The mean nearest-neighbour distance of TaVS5 (I4mm) was to be brought to 2.2250 Å, within 0.0020 Å, by choice of the pressure. The runs used PBE in CP2K. Runs were possible only at the following settings: 0, 1, 2 and 3 GPa.

The search began at 0 GPa, which gave 2.2397 Å. With the value so far too high, the search moved to the side indicated by the physics, because pressure usually brings the atoms closer together. The run at 1 GPa gave 2.2259 Å. With this the target was reached within the tolerance. The search took two runs in total.